At which biaxial strain in the (0001) plane does the volume per atom of Ti3Co3SiGe2 (P-6) equal 13.13 Å³, within 0.03 Å³? Calculations with PBEsol in VASP settle it. Settings are fixed in advance. They are -2, -1, 0, +1 and +2 %, and runs are possible at these only.

The search starts at 0 %. The result is 13.05 Å³.

The value so far is too low. It is known that stretching a crystal usually gives it more volume. The next setting is therefore +2 %. It gives 13.29 Å³.

The last two runs define a straight line. It meets the target near +0.7 %. The run is made at +1 %, the nearest setting, and gives 13.18 Å³.

No setting meets the target. Its value, 13.13 Å³, falls between the results for 0 % and +1 %. These two settings are neighbours. Both miss by more than the tolerance. +1 % comes closest, with 13.18 Å³. Linear interpolation puts the target at about +0.6 %.